To find which of 16 crystals of three elements reaches a formation energy of -0.9185 eV/atom to within 0.1000 eV/atom, candidates were calculated in turn using RPBE as implemented in SIESTA 5.4.2.

The table below lists the candidates together with their mean nearest-neighbour distance, taken from earlier calculations.

```
candidate          mean nearest-neighbour distance (Å)
Mo2SiGe3 (Amm2)                                 2.6890
ZrHfO4 (Cmmm)                                   2.1175
ZrMoN2 (P-3m1)                                  2.2397
TiSi2O6 (C222)                                  1.6636
MgIn2S4 (spinel)                                2.5788
Hf2Ti3O10 (R-3m)                                2.0956
ZrNiGe2 (Pmn2_1)                                2.5433
ZrWSi (Ima2)                                    2.6451
BaGa4Au3 (P4/mmm)                               2.8452
HfTiC2 (P4/mmm)                                 2.2653
ReW2Mo (Ama2)                                   2.5981
ZrTiN2 (P4/mmm)                                 2.2350
ZnCdO2 (R-3m)                                   2.2537
TaNbC2 (P4/mmm)                                 2.2491
CuAg3Au8 (C222)                                 2.7266
HfWO5 (Pm)                                      1.9097
```

The choice was guided by earlier results for crystals of three elements, in which a larger mean nearest-neighbour distance usually accompanied a higher formation energy.

The first candidate is TaNbC2, whose formation energy comes out as -0.6543 eV/atom. The value being too high, the search turns to ZrHfO4, which has a smaller mean nearest-neighbour distance (2.1175 Å). Its calculated value is -3.4527 eV/atom. Drawing a straight line through the last two points suggests a mean nearest-neighbour distance of roughly 2.2367 Å, and ZrTiN2, at 2.2350 Å, is the closest candidate left. Its value is -1.7396 eV/atom. Too low a value calls for a larger mean nearest-neighbour distance, so ZrMoN2, with 2.2397 Å, follows and gives -0.8834 eV/atom. This crystal is therefore the one that was sought, and the search ended there.